### The mean nearest-neighbour distance of MgZn2HgS4 (P3m1) as a function of biaxial strain in the (0001) plane

The aim is to find the biaxial strain in the (0001) plane that brings the mean nearest-neighbour distance of MgZn2HgS4 (P3m1) to 2.3858 Å within 0.0020 Å, using PET-OMat-S calculations performed in UPET. The available runs are restricted to the settings -2.4, -1.2, 0, +1.2 and +2.4 %.

Starting at 0 %, the calculation returns 2.4037 Å. As the current value is too high and stretching a crystal usually moves its atoms apart, the search moves to −1.2 %. The result there is 2.3947 Å. From the last two runs, a linear estimate puts the target at approximately −2.4 %. The next run is therefore at −2.4 %, the nearest setting available, and gives 2.3857 Å. The value is within the tolerance of the target, so the search stops here, after three runs in total.